The strain along [001] under uniaxial stress is varied until the volume per atom of MnCrO4 (Cmmm) equals 9.872 Å³ to within 0.005 Å³. Each run is a calculation with MACE-MPA-0 in MACE 0.3.16. Calculations are available only at the following settings: 0, +0.8, +1.6 and +2.4 %.

Starting at +0.8 %, the value obtained is 9.901 Å³.

At this stage the result is too high. It is known that stretching a crystal usually gives it more volume. The search therefore moves to 0 %, where the calculated value is 9.870 Å³.

As this lies within the tolerance, the search terminates here.